## Search among crystals of space group I-4 for a target minimum direct gap

Among 16 crystals of space group I-4, one with a minimum direct gap of 1.5 eV is sought. The tolerance is 0.1 eV. Candidates are calculated one after another with TASK in VASP. A prior relaxation with r2SCAN provided the structures for these calculations.

The mean atomic mass is known for all candidates. The table lists it.

| candidate | mean atomic mass (u) |
|---|---|
| LuYV2O8 | 41.1 |
| AlPS4 | 31.0 |
| YV2GaO8 | 32.4 |
| Cd2GeSnAs4 | 89.5 |
| YV2AlO8 | 28.8 |
| AlPO4 | 20.3 |
| MoSnS4 | 57.1 |
| YScV2O8 | 30.3 |
| ZnCu2GeS4 | 49.2 |
| ZrSnS4 | 56.4 |
| MgCdPb2P4 | 84.4 |
| Cu2ZnSnS4 | 54.9 |
| HfSnS4 | 70.9 |
| MgCu2SnS4 | 49.8 |
| Zn2GeSnAs4 | 77.7 |
| YV2InO8 | 36.1 |

Among crystals of space group I-4, a higher mean atomic mass mostly goes with a smaller minimum direct gap. The search uses this to pick candidates. The first run is for YScV2O8. It gives 3.3 eV. The value is above the target. The next candidate should have a higher mean atomic mass. ZnCu2GeS4 has 49.2 u, and it gives 1.5 eV. The target of 1.5 eV is reached within the tolerance. This crystal is the answer, found after two runs.